Search among films that contain selenium for a given electron affinity

Goal: which of 13 films that contain selenium has an electron affinity of 4.42 eV, within 0.04 eV? Electron affinity calculated one candidate at a time, with HSE06 in the unnamed plane-wave code. Before these runs, all structures were relaxed with r2SCAN.

Below is the band gap for every candidate, taken from earlier calculations.

```
candidate,crystal structure,film,band gap (eV)
BiAsSe(110),Pnma,7.0 Å,0.7
Ga2AgAsSe2(100),I-4m2,8.0 Å,0.4
CuGeAsSe(11-20),R3m,7.9 Å,0.9
In2CuAsSe2(100),I-4m2,4.2 Å,1.4
HfGeSe(100),P4/nmm,7.4 Å,0.2
IrSnSe(100),P2_1/c,11.8 Å,0.5
Al2CuAsSe2(100),I-4m2,7.9 Å,0.8
FeAsSe(010),P2_1/c,11.6 Å,0.4
RuPSe(010),P2_1/c,5.9 Å,0.6
In2AgAsSe2(100),I-4m2,4.3 Å,1.1
Zn3Hg2SeS4(11-20),R3m,7.9 Å,2.3
SnPbSe2(11-20),R-3m,13.0 Å,1.1
Zn5Te4Se(11-20),R3m,8.5 Å,2.7
```

Earlier results on films that contain selenium: as the band gap rises, the electron affinity mostly falls. A larger band gap usually means a smaller electron affinity. This guides which candidate to try.

1. In2CuAsSe2(100) first. Result: 3.97 eV.
2. Too low a result points to a smaller band gap, and IrSnSe(100), at 0.5 eV, is calculated next, yielding 3.82 eV.
3. IrSnSe(100) breaks the trend. Cannot rely on band gap alone. Search goes on. Under target, so smaller band gap next. Candidate HfGeSe(100), band gap 0.2 eV. Result: 4.42 eV.

This is the crystal we were looking for. The search ends.